Which of 9 crystals that contain arsenic has a density of 5.55 g/cm³, within 0.08 g/cm³? We compute the density one candidate at a time with PET-MAD-S 1.6 in UPET. Known values of the mean atomic mass for the candidates:

| candidate | mean atomic mass (u) |
|---|---|
| GaAlAs2 (P1) | 62 |
| In6Sb2As2PN (Cm) | 94 |
| Ga4SbAsP4 (R3m) | 60 |
| Al4B2As5N (P3m1) | 43 |
| CaAgAs (P6_3/mmc) | 74 |
| B6As (R-3m) | 20 |
| AlGaSbAs (Pm) | 73 |
| Na3AsS4 (I-43m) | 34 |
| InBAs2 (R3m) | 69 |

Earlier results show that, for crystals that contain arsenic, the density is mostly higher when the mean atomic mass is higher. This guides which candidate comes next. We start with Al4B2As5N, which gives 3.88 g/cm³. Too low. Next is CaAgAs, with the higher mean atomic mass of 74 u, giving 5.51 g/cm³. The target, 5.55 g/cm³, is met within tolerance, so the search ends with this crystal after two runs.